At which number of layers does the band gap of ZrSe2 (CdI2 type) reach 0.26 eV, to within 0.01 eV? Calculations with LDA in SIESTA 5.4.2 are used to find out. Before these calculations, the structures were relaxed with PBE+D3(BJ). Only the settings 1, 2, 3 and 4 layers are available for calculation.

We begin at 3 layers, which gives 0.21 eV. The value is too low. A single run cannot tell us in which direction to move, so we try 4 layers next, which gives 0.18 eV. Since the last step took us the wrong way, the next run is on the other side, at 1 layer. It yields 0.37 eV. One result at 1 layer and another at 3 layers lie on either side of the target, so we take 2 layers, which lies between them. The result is 0.26 eV. Since this is close enough to 0.26 eV, the search ends at this point.